We look for the crystal among 8 crystals that contain tellurium whose effective hole mass is 1.698 mₑ, within 0.060 mₑ, and calculate the effective hole mass of one candidate at a time with MS2 in VASP 6.6.1. The structures we use had previously been relaxed with a different method, PBE+D3(BJ).

The following table reports the band gap of each candidate as known from earlier calculations.

| candidate | band gap (eV) |
|---|---|
| As2Te2Se (R-3m) | 0.301 |
| SbAsTeSe2 (R3m) | 0.361 |
| BiSbTeSe2 (R3m) | 0.436 |
| W2TeSe3 (P3m1) | 0.831 |
| ScBiTe2Se (R3m) | 0.424 |
| Sb4TeSeS2I4 (Pm) | 1.235 |
| ScSbTeSe2 (R3m) | 1.072 |
| Sb2Te3 (Pnma) | 0.363 |

Among crystals that contain tellurium, a larger band gap mostly goes with a larger effective hole mass, as earlier results show. The search uses this to pick candidates. We begin with SbAsTeSe2 and obtain 0.115 mₑ. The value lies below the target, and Sb4TeSeS2I4, with a larger band gap of 1.235 eV, comes next. The calculation yields 1.668 mₑ. This crystal is the one the search looks for, so the search ends.